The aim is to find, among 10 crystals that contain lead, one whose maximum zone-centre phonon frequency without LO shift equals 130 cm⁻¹ within 20 cm⁻¹. Candidates are calculated one at a time with MACE-MPA-0+D3(BJ), using MACE.

Earlier calculations give the volume per atom for every candidate, as listed in the following table.

| candidate | volume per atom (Å³) |
|---|---|
| TaPb2BiO6 (C2/m) | 15.178 |
| ZrAl2PbO6 (R32) | 10.650 |
| HgPbTeSe (R3m) | 34.876 |
| HfAl2PbO6 (R32) | 10.640 |
| RbPbI3 (cubic perovskite) | 49.989 |
| HfTiPb2O6 (P4mm) | 13.612 |
| BaHf2PbO6 (Pmm2) | 14.520 |
| HfAl2PbO6 (Imm2) | 10.737 |
| Al2SnPbO6 (Imm2) | 10.902 |
| Pb2CO2 (I-4m2) | 16.807 |

For crystals that contain lead, earlier results indicate that the maximum zone-centre phonon frequency without LO shift is mostly lower where the volume per atom is larger. This trend guides the search.

As the first candidate, HfAl2PbO6 (R32) has a maximum zone-centre phonon frequency without LO shift of 772 cm⁻¹.

This is above the target, so a crystal with a larger volume per atom is next: HgPbTeSe, with 34.876 Å³. It gives 140 cm⁻¹.

It is the crystal that was looked for, and the search ends here.